Task: among 11 crystals of space group C2/m, identify one whose minimum direct gap is 6.30 eV to within 0.10 eV. The minimum direct gap is obtained with PBE0 calculations in the unnamed code, one crystal at a time. All structures were first relaxed using PBEsol.

The table gives the known mean atomic mass of each candidate.

| candidate | mean atomic mass (u) |
|---|---|
| Cs2BiSbTe4 | 138.37 |
| Sc3Al2InN6 | 32.31 |
| K2BiSbTe4 | 114.92 |
| Li2Nb4O11 | 33.03 |
| Na2Nb4O11 | 34.92 |
| Tl2BiSbTe4 | 156.24 |
| Na2HfZnO4 | 44.23 |
| Nb4Cu2O11 | 39.69 |
| Nb4Ag2O11 | 44.90 |
| Li2Cu2TeO6 | 33.14 |
| Al2Ga2SiO8 | 26.88 |

Among crystals of space group C2/m, a higher mean atomic mass has mostly gone with a smaller minimum direct gap in earlier results, and we use this to choose.

Starting with K2BiSbTe4, the calculated minimum direct gap is 2.50 eV. Since the value falls short of the target, we choose a lower mean atomic mass: Al2Ga2SiO8 (26.88 u), which gives 6.27 eV. Al2Ga2SiO8 meets the target with 6.27 eV, after two runs.